### Which of the crystals of two elements has the wanted bulk modulus

Out of 9 crystals of two elements, we want the one with a bulk modulus of 100.22 GPa, within 4.00 GPa. Calculations use PBE in VASP 6.6.1 and treat one candidate at a time.

The table below lists the volume per atom for each candidate, taken from earlier calculations.

```
candidate,structure,volume per atom (Å³)
IrSb3,Im-3,25.9
InN,zinc blende,16.1
NiPt2,fluorite,16.0
HfO2,P4_2/mnm,12.7
Pd3Ru,Cu3Au type,14.9
Si7C,P-4m2,17.6
NiRh3,Cu3Au type,13.4
PdS,P4_2/m,17.6
CdPt3,Cu3Au type,16.5
```

What we know from crystals of two elements is that a larger volume per atom tends to come with a lower bulk modulus. The choice of candidates follows from this. Our first candidate, NiPt2, gives 181.21 GPa. The value exceeds the target. Next is IrSb3, with a larger volume per atom, namely 25.9 Å³. The calculation gives 98.22 GPa. The search ends here, since this is the crystal we wanted.